Searching crystals of space group P3m1 that contain phosphorus for a target density

We search 13 crystals of space group P3m1 that contain phosphorus for one with a density of 3.54 g/cm³, within 0.08 g/cm³, and calculate each candidate in turn with MACE-MPA-0 in MACE. For each candidate we already know the mean atomic mass, as listed below.

```
candidate    mean atomic mass (u)
Al2Ga3InP6                  46.98
Al2B4PN5                    16.52
AlB2Sb2P                    53.85
In3AsP2                     80.22
In2SbP                      95.59
GaIn2AsP2                   72.71
In3SbP2                     88.03
Ga2SbP                      73.05
Al2SbP                      51.67
Li2Al2P2IBr                 42.07
Ga3AsP2                     57.67
AlIn3P2N2                   57.68
InB5Sb4P2                   59.82
```

Earlier results for crystals of space group P3m1 that contain phosphorus suggest a rule of thumb. If the mean atomic mass is higher, the density is mostly higher as well, and this steers the search.

For Ga2SbP, the first candidate, we get 4.76 g/cm³. We need a lower result, so we take Li2Al2P2IBr, with a lower mean atomic mass of 42.07 u. The calculation gives 2.66 g/cm³. A straight line through the last two results puts the target at a mean atomic mass of about 55.05 u. Of the crystals left, AlB2Sb2P comes nearest, with 53.85 u. It gives 4.80 g/cm³. Fitting a straight line to the last two results gives about 46.91 u for the mean atomic mass. The closest candidate left is Al2Ga3InP6 (46.98 u), which yields 3.58 g/cm³. This crystal matches the target of 3.54 g/cm³, and the search ends.